# Selection of a candidate from crystals of three elements on the basis of band gap on the k-point mesh

The aim of this search is to identify, among 8 crystals of three elements, one whose band gap on the k-point mesh equals 3.51 eV to within 0.10 eV. Each candidate was calculated individually with VASP 6.6.1 at the PBE+U level. Zero stands for any gap under 0.1 eV.

The table below lists the candidates together with their mean atomic mass, which is known in advance.

```
candidate          mean atomic mass (u)
Ba6Cr5O15 (R32)                      51
BaGd2O4 (Pnma)                       74
EuZn10Rh2 (Cmcm)                     78
EuGa3Os (Pm-3m)                     110
Eu2MgHg2 (P4/mbm)                   146
GdNbO4 (C2/c)                        52
K2CrF5 (C2/m)                        28
Cr4B6O15 (P1)                        21
```

Earlier results for crystals of three elements show that those with a higher mean atomic mass mostly have a smaller band gap on the k-point mesh, and this trend was used to guide the choice of candidates.

For Ba6Cr5O15, taken first, the result is 0.48 eV. Since the result is too low, a candidate with a lower mean atomic mass was selected, namely Cr4B6O15 (21 u), which gives 3.53 eV. Its value matches the target of 3.51 eV within the tolerance, so this is the crystal being looked for.